**Searching among crystals that contain scandium for a chosen bulk modulus**

Calculations with PET-OMat-S in UPET 0.3.1 are made one candidate at a time, to find which of 11 crystals that contain scandium has a bulk modulus of 32 GPa, within 3 GPa. Each candidate's volume per atom has been calculated before, and the values are listed below.

| candidate | structure | volume per atom (Å³) |
|---|---|---|
| Sc2GaInN4 | Cmmm | 11.6 |
| Sc3MoN | Pm-3m | 17.0 |
| Sc2AlGaN4 | P-1 | 10.4 |
| Y2ScGaN4 | R-3m | 12.7 |
| ScNbO4 | P2_1/c | 11.3 |
| ScZrN2 | Pmmn | 11.8 |
| Sc3GaN4 | P-43m | 13.9 |
| ScAl2In2N5 | C2/m | 11.0 |
| Sc2GaN3 | I4/mmm | 11.1 |
| Rb2KScF6 | Fm-3m | 19.3 |
| ScGaN2 | Pmn2_1 | 13.1 |

Earlier results for crystals that contain scandium show that those with a larger volume per atom mostly have a lower bulk modulus, which helps guide the choice.

First up is Sc2GaN3, with a result of 189 GPa. Above the target, then. Next in line is Rb2KScF6, chosen for its larger volume per atom of 19.3 Å³, and it gives 32 GPa. The search stops at Rb2KScF6, whose value of 32 GPa meets the target.